### Finding a wanted Young's modulus among crystals of space group Imm2

The task is to identify, from 12 crystals of space group Imm2, a crystal whose Young's modulus equals 179 GPa within 7 GPa. I proceed candidate by candidate, calculating the Young's modulus with SevenNet-l3i5 in SevenNet.

From earlier calculations, the mean nearest-neighbour distance of each candidate is already known. I list these values in the following table.

| candidate | mean nearest-neighbour distance (Å) |
|---|---|
| AlGa2P3 | 2.37 |
| AlGaInP3 | 2.42 |
| NbIr2RuO8 | 2.00 |
| CoNiPt | 2.57 |
| AlGa2As3 | 2.49 |
| CdHg4S5 | 2.59 |
| ScNbFe2Mo2 | 2.64 |
| CoNiIrSi6 | 2.34 |
| Mg2Hg3Se5 | 2.64 |
| AlGa2N3 | 1.92 |
| SrCaNb2O6 | 2.14 |
| AlGa2Sb3 | 2.68 |

Among crystals of space group Imm2, a larger mean nearest-neighbour distance has mostly gone together with a lower Young's modulus in earlier results, and I let this guide my choice.

1. For CdHg4S5, the first candidate, I obtain 39 GPa.
2. The result is below the target. Moving to a smaller mean nearest-neighbour distance, I took NbIr2RuO8, at 2.00 Å, which gives 179 GPa.

I stop here, since this crystal meets the target of 179 GPa.